### Control of density in ZrP2S6 (P4_2/m) by share of P replaced by As

We determine, with PBE calculations in the unnamed plane-wave code, the share of P replaced by As that brings the density of ZrP2S6 (P4_2/m) to 2.69 g/cm³ within 0.01 g/cm³. The available settings are limited to 0, 25, 50, 75 and 100 %.

The first run, at 100 %, gives 2.74 g/cm³. The value from the first run, at the end of the range, is too high. The search therefore continues on the one remaining side with 75 %, which yields 2.69 g/cm³. This meets the target of 2.69 g/cm³ within the tolerance, and no further runs are needed.